This search goes through 10 crystals of space group C2/m to find one with a volume per atom of 10.9 Å³, within 0.7 Å³. Candidates are calculated one by one with PBEsol, using the unnamed plane-wave code.

Below, the candidates are listed together with their mean atomic mass, which is known beforehand.

```
candidate,mean atomic mass (u)
TaAs2,110.26
AuBi,202.97
AlCu,45.26
MoS2,53.36
W,183.84
CrBr2,70.60
C,12.01
WSe2,113.93
Pb,207.20
Mg2C3,16.93
```

Earlier results for crystals of space group C2/m show that those with a higher mean atomic mass mostly have a larger volume per atom. This rule guides the choice of the next candidate.

1. Starting with C, we obtain 9.5 Å³.
2. The result is below the target. The next choice is a crystal with a higher mean atomic mass: Mg2C3, at 16.93 u. It gives 10.8 Å³.

The value is within the tolerance. This crystal is therefore the one sought, and the search ends after two runs.